Calculations with PBEsol in the unnamed code are used, one candidate at a time, to find which of 10 films that contain titanium has a density of states near the Fermi level of 0.449 states/eV per atom to within 0.020 states/eV per atom. The table below lists the mean nearest-neighbour distance of each candidate, taken from earlier calculations.

```
candidate            crystal structure                     film  mean nearest-neighbour distance (Å)
Ti2NbSi3(100)                        –  11 Å, Nb at the surface                                2.613
TiCrSb2(10-10)                   P-3m1                    7.0 Å                                2.697
TiTaSi2Ge2(100)                     C2                    4.2 Å                                2.536
TiSiGe(100)                       C2/c                    4.2 Å                                2.461
HfTiNbN3(010)                     Imm2                    8.7 Å                                2.120
TiSi2(001)                        Fddd                   12.7 Å                                2.506
ZrTi3N4(010)                      C2/m                    4.6 Å                                2.042
Ti2Ta2NbSi2Ge2(001)                  –  13 Å, Ti at the surface                                2.605
TiW(010)                          Cmmm                    4.5 Å                                2.601
TiSe(11-20)                  NiAs type                   10.1 Å                                2.505
```

For films that contain titanium, earlier results indicate that a larger mean nearest-neighbour distance usually comes with a higher density of states near the Fermi level. The search uses this as a guide. A first calculation for Ti2Ta2NbSi2Ge2(001) yields 0.950 states/eV per atom. With the value too high, TiSiGe(100) follows, having a smaller mean nearest-neighbour distance of 2.461 Å. It gives 0.666 states/eV per atom. Next comes HfTiNbN3(010), chosen for its smaller mean nearest-neighbour distance of 2.120 Å because the last result was too high, and it yields 0.437 states/eV per atom. With this result inside the tolerance, the search among crystals ends after three runs.